Which biaxial strain in the (11-20) plane brings the in-plane stress of FeCO3 (R-3c) to 1.585 GPa, within 0.300 GPa? PBEsol calculations in the unnamed code give the answer. The only available settings are -2, -1, +1 and +2 %.

First run at -2 %: -3.573 GPa. The value so far is too low. Since more stretching needs more tensile stress, the next run uses -1 %, which gives -1.772 GPa.

The linear estimate from the last two runs is about +0.9 %, so the next run is at +1 %, the nearest setting: 1.660 GPa. This meets the target of 1.585 GPa within tolerance, and no further runs are needed.